Question: at which pressure does the mean nearest-neighbour distance of AlInO3 (cubic perovskite) reach 1.985 Å, within 0.001 Å? Answered with SevenNet-0 calculations in SevenNet 0.13.0. Runs are limited to 0, 2, 4, 6 and 8 GPa.

Run 1 at 0 GPa yields 2.011 Å. The last result is too high, and pressure usually brings the atoms closer together. The next run therefore uses 4 GPa and gives 1.998 Å. On a straight line through the last two runs, the target falls at about 8.0 GPa. The run at 8 GPa, closest to that, gives 1.986 Å. This meets the target within the tolerance, and no further runs are needed.